Calculations with MACE-MPA-0 in MACE are used to find the biaxial strain in the (001) plane that brings the strain normal to the plane of ZnAl (Cm) to 1.0 %, within 0.2 %. Calculations can be done at -1, -0.5, +0.5 and +1 % and at no other setting.

The first run, at -1 %, gives 1.8 %.

It is known that a crystal that is stretched in a plane usually gets thinner across it. With the current value too high, the search continues at +0.5 %, which yields -0.8 %.

A linear estimate from the last two runs puts the target at about -0.54 %. The nearest available setting, -0.5 %, gives 0.9 %.

This agrees with 1.0 % to within the tolerance, and the search is complete.

The table below lists every run described above, in the order in which it was made.

\begin{tabular}{lr}
\hline
strain (\%) & normal strain (\%) \\
\hline
-1 & 1.8 \\
0.5 & -0.8 \\
-0.5 & 0.9 \\
\hline
\end{tabular}